Determination of the biaxial strain in the (0001) plane at which SnSeS (P3m1) attains a specified band gap

The task is to find the biaxial strain in the (0001) plane at which SnSeS (P3m1) has a band gap of 1.052 eV, to within 0.020 eV. The answer is sought through r2SCAN+D3(BJ) calculations in VASP 6.6.1. Calculations are available at the following settings only: 0, +1, +2 and +3 %.

The first calculation, at 0 %, yields 1.237 eV. At the extreme setting used first, the value was too high. This leaves only the settings on one side to be tried. The run at +2 % gives 1.120 eV.

Linear estimation from the last two runs suggests +3.2 %. Taking the nearest available setting, +3 %, one obtains 1.002 eV. The search ends without a setting within the tolerance. Neighbouring settings +2 % and +3 % give results on either side of 1.052 eV. Of these, +3 % is closer, with 1.002 eV. Interpolating linearly places the target at about +2.6 %.